Using PBEsol in the unnamed plane-wave code, we go through 11 crystals of space group I-4 one at a time, looking for a maximum zone-centre phonon frequency without LO shift of 487.7 cm⁻¹ within 20.0 cm⁻¹. From earlier calculations we already know the volume per atom of each candidate:

```
candidate    volume per atom (Å³)
Zn4SiSnO8                    12.3
ScBiO4                       26.7
AlGaCu2Se4                   21.4
BaLiAgGeSe4                  25.3
CdAgAuSiS4                   21.4
SrCaTiPbO6                   12.8
AlIn2SbN4                    14.8
BeSeO4                       13.1
CdCuAgSiS4                   20.0
ZnAg2SiSe4                   23.5
Be2SiSnP4                    17.9
```

Earlier results give a guide for crystals of space group I-4: when the volume per atom is larger, the maximum zone-centre phonon frequency without LO shift is mostly lower.

We begin with AlGaCu2Se4, which gives 342.2 cm⁻¹.

Too low, so we move to a smaller volume per atom and try Be2SiSnP4 (17.9 Å³), which gives 620.0 cm⁻¹.

A straight line through the last two results puts the target at a volume per atom of about 19.6 Å³. Of those left, CdCuAgSiS4 comes nearest (20.0 Å³), and it gives 492.1 cm⁻¹.

This crystal meets the target, and we stop after three runs.